Which of 10 crystals of three elements has a longitudinal speed of sound of 3.160 km/s, within 0.080 km/s? To find out, I calculated the longitudinal speed of sound of the candidates one at a time with PBEsol in VASP.

Earlier calculations provide the mean nearest-neighbour distance for all of the candidates, which I list here.

\begin{tabular}{lrr}
\hline
candidate & structure & mean nearest-neighbour distance (Å) \\
\hline
Cd2SeS & R-3m & 2.750 \\
B4Sb3As & P-43m & 2.170 \\
K3NaBr4 & Pm-3m & 3.216 \\
Y3Mg2In & P-3m1 & 3.182 \\
Mg2SeS & P3m1 & 2.487 \\
CsYF4 & R-3m & 2.336 \\
Pt2SiGe & P4mm & 2.477 \\
CaPbF4 & R-3m & 2.387 \\
GeSn2C & P-4m2 & 2.351 \\
InAuSb & P4/nmm & 2.870 \\
\hline
\end{tabular}

For crystals of three elements, earlier results indicate that the longitudinal speed of sound is mostly lower where the mean nearest-neighbour distance is larger. The choice of candidates followed this.

Starting with Mg2SeS, I obtained a longitudinal speed of sound of 5.205 km/s. Since this exceeds the target, I turned to a crystal with a larger mean nearest-neighbour distance, namely K3NaBr4 (3.216 Å), and obtained 3.133 km/s. That result identifies the crystal I was looking for, and no further candidates were examined.